The aim is to find, among 9 crystals of space group P-6m2 that contain sulfur, one with a formation energy of −0.780 eV/atom (tolerance 0.010 eV/atom). Each candidate is calculated in turn with SevenNet-l3i5+D3(BJ) in SevenNet.

Each candidate already has a calculated volume per atom from earlier work. These are the values:

| candidate | volume per atom (Å³) |
|---|---|
| WMoS4 | 17.474 |
| GaInSeS | 25.660 |
| Ga2SeS | 22.853 |
| GaInS2 | 24.072 |
| Al2SeS | 22.745 |
| WSnS4 | 19.408 |
| W2Se3S | 19.282 |
| WMoSe2S2 | 18.530 |
| In2SeS | 28.094 |

In crystals of space group P-6m2 that contain sulfur, the volume per atom and formation energy have mostly moved together in earlier results: a larger volume per atom, a higher formation energy. That is used to pick the next candidate. The calculated formation energy of GaInS2, the first candidate, is −0.642 eV/atom. Too high, so next a crystal with a smaller volume per atom: WSnS4 (19.408 Å³), which gives −0.533 eV/atom. The result for WSnS4 moved away from the target, against the rule of thumb, so volume per atom is not the only factor. Since the value is too high, a smaller volume per atom is needed. WMoS4, with 17.474 Å³, gives −0.988 eV/atom. Linear estimate from the last two points: volume per atom about 18.358 Å³. Nearest candidate left: WMoSe2S2 at 18.530 Å³. Result: −0.786 eV/atom. That is close enough to −0.780 eV/atom to be within the tolerance, so this crystal is the one sought.